Target: an elastic constant C33 of 164 GPa, within 20 GPa. Candidates: 10 crystals that contain niobium. Method: r2SCAN in the unnamed code, one calculation per candidate.

Each candidate's volume per atom is available from earlier work, summarised here:

| candidate | structure | volume per atom (Å³) |
|---|---|---|
| Nb3Se4 | P6_3/m | 22.0 |
| Ti2NbC2N | I4mm | 10.3 |
| TiNb2GeC4 | P3m1 | 13.4 |
| HfNb2WN4 | P-6m2 | 10.7 |
| Nb2B | CdI2 type | 14.7 |
| BaNb2O6 | P-31m | 15.6 |
| NbAlC2 | P3m1 | 12.5 |
| Nb4W5 | P-3m1 | 16.7 |
| TaNbC2 | P4/nmm | 11.2 |
| Nb3W | P4/mmm | 17.4 |

Earlier results for crystals that contain niobium show that those with a larger volume per atom mostly have a lower elastic constant C33, which helps guide the choice.

We start with Nb2B. Its elastic constant C33 comes out at 342 GPa. Above target. Next is Nb3W, chosen for its larger volume per atom (17.4 Å³), and it gives 295 GPa. The result is above the target. Moving to a larger volume per atom, we try Nb3Se4 (22.0 Å³), which gives 170 GPa. That is a match, which ends the search after three runs.